A band gap of 1.538 eV, to within 0.100 eV, is sought among 12 crystals of three elements. Each candidate in turn is calculated with revPBE+D3(BJ) in CP2K 2026.2. The geometries were taken from an earlier relaxation with PBEsol.

Each candidate is listed below together with its mean atomic mass, which is already known.

| candidate | structure | mean atomic mass (u) |
|---|---|---|
| Al2B3P5 | Cm | 24.13 |
| Lu2HgO4 | I4/mmm | 87.79 |
| BPO4 | P1 | 17.63 |
| Ga6PN5 | P31m | 43.28 |
| Al4Sb3As | P-43m | 68.52 |
| MgZnO2 | Pmc2_1 | 30.42 |
| NaAlGa | P4/nmm | 39.90 |
| AlCuAg | P3m1 | 66.13 |
| Zn2SeS | R3m | 60.45 |
| In2CuAu | P-3m1 | 122.54 |
| SrSeO3 | P2_1/m | 42.92 |
| Lu2ZnO4 | I4/mmm | 68.47 |

In earlier results for crystals of three elements, a smaller band gap was mostly found where the mean atomic mass was higher. This relation, limited to crystals of three elements, is used to select candidates.

The first calculation, for In2CuAu, yields 0.000 eV. The result is below the target, which points to a crystal with a lower mean atomic mass. Lu2HgO4, whose mean atomic mass is 87.79 u, gives 0.000 eV. The value is too low. A crystal with a lower mean atomic mass is taken next, Zn2SeS (60.45 u), and gives 1.603 eV. This is the crystal sought, as its value is close enough to 1.538 eV.